Search over strain along [001] under uniaxial stress for the wanted transverse strain of Cd2HgTe2S (Imm2)

We want the strain along [001] under uniaxial stress at which the transverse strain of Cd2HgTe2S (Imm2) comes to -0.6 %, give or take 0.1 %, and we are finding it with PBEsol in VASP. For now, the set of settings we can run is limited to -1.6, -0.8, +0.8 and +1.6 %.

First up is the run at +0.8 %, which gives -0.3 %. Our current value is too high, and a crystal that is stretched in one direction usually shrinks across it. That tells us which side to search, so the next setting was +1.6 %, giving -0.6 %. We are now within the tolerance of the target, so no further runs are needed. In total the search took two runs.